The aim of this part of the work was to locate the thickness of a film with (0001) faces for which the minimum direct gap of Al2O3 (R-3c) equals 6.579 eV within a tolerance of 0.007 eV. The calculations were carried out with HSE06@PBE in GPAW. Prior to these calculations, the crystal structures were relaxed with PBEsol. Since runs are possible only at 4.3, 8.7, 13 and 17.4 Å, the answer is restricted to these values.

We began at 8.7 Å, where the calculation yields 6.537 eV.
This value is too low, and since a single run does not show in which direction to proceed, a second calculation was performed at 17.4 Å, giving 6.594 eV.
Because the values at 8.7 Å and 17.4 Å lie on either side of the target, the following run was placed at 13 Å, in between, and gives 6.576 eV.
With 6.576 eV at 13 Å, the target is met, and the search was completed in three runs.